# Selecting from films with (100) faces that contain oxygen by electron affinity

Target: an electron affinity of 2.88 eV ± 0.10 eV, sought among 11 films with (100) faces that contain oxygen. Each candidate is a separate HSE06@PBE calculation in GPAW. All structures were relaxed with PBE in an earlier step, and were not relaxed again for these calculations. The candidates and their band gaps, as obtained in earlier calculations, are as follows:

```
candidate       crystal structure                   film  band gap (eV)
TeO3(100)                    Pnma                 13.2 Å          1.669
SiO2(100)                  rutile                  8.5 Å          6.539
ZnSnO3(100)                  C2/m                  6.3 Å          2.210
Mg2ZnO3(100)                 C2/m                 19.2 Å          4.191
HfSiO4(100)                 I-4m2                  7.5 Å          4.900
Zr3S2O4(100)                    –  7 Å, S at the surface          2.605
Si3GeO8(100)                 Cmmm                  9.1 Å          4.825
MgSiO3(100)                  C2/m                 18.8 Å          6.250
CdSO4(100)                 Pmn2_1                 16.4 Å          4.629
LiSiNO(100)                Pca2_1                 10.5 Å          5.024
Zr2SiSnO8(100)              I-4m2                 10.2 Å          4.300
```

Earlier results for films with (100) faces that contain oxygen show that those with a larger band gap mostly have a smaller electron affinity, and this guided the choice of candidates.

1. First candidate: CdSO4(100), 4.38 eV.
2. Too high. Moving to a larger band gap, the search takes MgSiO3(100), at 6.250 eV, which returns 2.85 eV.

The result lies within the tolerance, which makes this the crystal being looked for.